Tuning the volume per atom of CdPbTeSe (R3m) by pressure

For CdPbTeSe (R3m), we look for the pressure that gives a volume per atom of 28.2 Å³ within 0.2 Å³, using r2SCAN calculations in VASP. We restrict the calculations to the settings 0, 1.5, 3, 4.5 and 6 GPa, since the setup admits no others.

The first run, at 6 GPa, gives 26.2 Å³. The current value is too low. Since pressure lowers the volume per atom, the search moves to 3 GPa, which gives 27.3 Å³. Drawing a straight line through the last two results, we expect the target at about 0.5 GPa. The run at 0 GPa, the nearest setting, yields 28.7 Å³. The last two runs define a line that meets the target at roughly 1.1 GPa. We take the nearest setting, 1.5 GPa, and get 27.9 Å³. No setting meets the tolerance. The results for 0 GPa and 1.5 GPa, which are neighbours, bracket the target of 28.2 Å³. We report 1.5 GPa, with 27.9 Å³, as the closest, and linear interpolation places the target near 0.9 GPa.